At which share of In replaced by Ga does the lattice parameter a of In2Se3 (P-3m1) come to 3.825 Å, within 0.010 Å? Calculations with rev-vdW-DF2 in VASP 6.6.1 answer this. The data set covers 0, 33.3, 66.7, 83.3 and 100 % and no intermediate settings.

The search opens with a run at 100 %, which gives 3.741 Å. With the first run at an extreme setting and a result below the target, there is no room to go further out. The search continues with 66.7 % and obtains 3.827 Å.

That result is close enough to 3.825 Å, and the search stops after two runs. Interpolated between the runs, 67.5 % is roughly where exactly 3.825 Å would be reached.